We searched for the share of In replaced by Au that brings the maximum gap near the Fermi level of In2O3 (R-3c) to 3.116 eV within 0.200 eV, using PBE0 in the unnamed plane-wave code. Runs are available only at 0, 3.57, 6.25 and 25 %.

At 6.25 %, the starting value is 2.330 eV.

That is too low, and one run does not show which way to go, so a second run follows at 0 %. It gives 3.533 eV.

From a straight line through the last two runs, the estimate is 2.2 %. The run at 3.57 %, nearest to it, gives 2.358 eV.

The search ends without a match. The target, 3.116 eV, lies between the results for the neighbouring settings 0 % and 3.57 %, yet both miss it by more than the tolerance. 0 % comes closest, at 3.533 eV. Linear interpolation puts the target near 1.3 %.